Solution: tuning the mean nearest-neighbour distance of PdPtSiGe (Pm) through the strain along [100] under uniaxial stress

The task is to find the strain along [100] under uniaxial stress that brings the mean nearest-neighbour distance of PdPtSiGe (Pm) to 2.4801 Å within 0.0009 Å. I use PET-OMat-S in UPET for each run. Only the following settings can be computed: -3, -2, -1 and 0 %.

At -1 % I obtain 2.4781 Å. 0 % is the next setting I try, because the value is too low and stretching a crystal usually moves its atoms apart. It yields 2.4828 Å. Between the neighbouring settings -1 % and 0 % the result passes the target of 2.4801 Å, but neither comes close enough. The nearest is -1 % at 2.4781 Å. Interpolating linearly, I estimate the target would be reached at about -0.6 %.